# A target maximum zone-centre phonon frequency without LO shift among crystals that contain chlorine

Among 11 crystals that contain chlorine, we look for one with a maximum zone-centre phonon frequency without LO shift of 2253 cm⁻¹, to within 100 cm⁻¹. Each candidate is calculated in turn, with rVV10 in the unnamed code.

Earlier calculations give us the volume per atom of every candidate, listed below.

```
candidate   structure  volume per atom (Å³)
Au5HCl4        I4/mmm                  24.3
Cu2SnCl6          R-3                  23.4
SiHCl2         P2_1/c                  22.3
CdGe2Cl6        P-3m1                  25.7
MnNiBr2Cl2       C2/m                  23.6
C8NCl4            P-1                  15.6
H3CCl          P2_1/c                  12.1
PdIClO8            R3                  14.8
YCl             P-3m1                  27.8
TiGaCl6            R3                  23.9
H5C9Cl            P-1                  10.3
```

We can use a trend from earlier results. For crystals that contain chlorine, the maximum zone-centre phonon frequency without LO shift is mostly lower where the volume per atom is larger.

We begin with YCl, which gives 276 cm⁻¹.

That is too low, so next we take a crystal with a smaller volume per atom: C8NCl4, whose volume per atom is 15.6 Å³. It gives 2187 cm⁻¹.

So this is the crystal we wanted, and the search ends here.